The question here: at what biaxial strain in the (001) plane does the density of GaAgHg2Te4 (I-42m) reach 7.009 g/cm³, within 0.006 g/cm³? We answer it with mBEEF calculations in VASP. Calculations can be done at -2.25, -1.5, -0.75 and 0 % and at no other settings.

Starting at 0 %, we obtain 6.937 g/cm³. We are too low at the moment. Recall that stretching a crystal usually lowers its density. Following that, we try -1.5 % next, which gives 7.012 g/cm³. This lands close enough to 7.009 g/cm³, and we stop.